Which of 11 crystals of space group P-4m2 has a minimum direct gap of 1.4 eV, within 0.1 eV? We answer this by calculating candidates one by one with HSE06 in VASP 6.6.1. These calculations start from structures previously relaxed with PBEsol.

We already know the mean atomic mass of every candidate, as the table below shows.

| candidate | mean atomic mass (u) |
|---|---|
| AlIn5As6 | 87.55 |
| AlIn5P6 | 65.58 |
| Al2Ga2Sb3P | 73.71 |
| La2O3 | 65.16 |
| InAgSe2 | 95.16 |
| ZnCdO2 | 52.45 |
| TiSi3C4 | 22.52 |
| AlIn5Sb6 | 110.97 |
| NaCuHgTe2 | 108.47 |
| AlIn5N6 | 57.09 |
| TaAlO4 | 45.32 |

In earlier results for crystals of space group P-4m2, the mean atomic mass and the minimum direct gap mostly move in opposite directions, those with a higher mean atomic mass having a smaller minimum direct gap. We follow this trend in choosing. We begin with AlIn5As6, which gives 0.8 eV. This is too low, so we turn to a crystal with a lower mean atomic mass: Al2Ga2Sb3P, with 73.71 u. It gives 1.4 eV. This crystal is the one we were looking for, found after two runs.